Goal: among 13 crystals of two elements, one with a mean nearest-neighbour distance of 2.79 Å, within 0.02 Å. I run PBEsol in VASP 6.6.1 on the candidates one after the other.

I list the known mean atomic mass of every candidate here:

| candidate | mean atomic mass (u) |
|---|---|
| Si5Ge3 (P-43m) | 44.8 |
| TaAg2 (P6_422) | 132.2 |
| TiO2 (P3_121) | 26.6 |
| MnSe2 (Pa-3) | 71.0 |
| CuIr (CsCl type) | 127.9 |
| Ni5Ge3 (C2/c) | 63.9 |
| Fe3Co5 (Pm) | 57.8 |
| CuSn2 (I4/mcm) | 100.3 |
| AgMo4 (I4/mmm) | 98.3 |
| Cd3As2 (Pn-3m) | 97.4 |
| TaP2 (C2/m) | 81.0 |
| AlNi2 (P-3m1) | 48.1 |
| SbBr3 (P6_3) | 90.4 |

For crystals of two elements, earlier results suggest that when the mean atomic mass is higher, the mean nearest-neighbour distance is mostly larger as well. That guides my next pick. I started with TaP2 and got 2.44 Å. Too low. I moved to CuIr, whose mean atomic mass is higher (127.9 u), and got 2.55 Å. That falls short, so I went to a higher mean atomic mass with TaAg2 (132.2 u): 2.78 Å. Close enough to 2.79 Å. This is the one.